# Effect of share of S replaced by Se on the volume per atom of LaSO (Cmce)

Calculations with PBEsol in VASP 6.6.1 were run to find the share of S replaced by Se that brings the volume per atom of LaSO (Cmce) to 19.2 Å³, within 0.1 Å³. At present, runs can be set up at 0, 25, 50, 75 and 100 % only.

The search begins at 0 %, which gives 18.8 Å³. A value that is too low, from a first run at an extreme setting, leaves settings on one side only. Next in line was 50 %, which gave 19.5 Å³.

Drawing a straight line through the last two results puts the target near 29 %, so the next run is at 25 %. It gives 19.2 Å³. This lies within the tolerance, and the search ends here.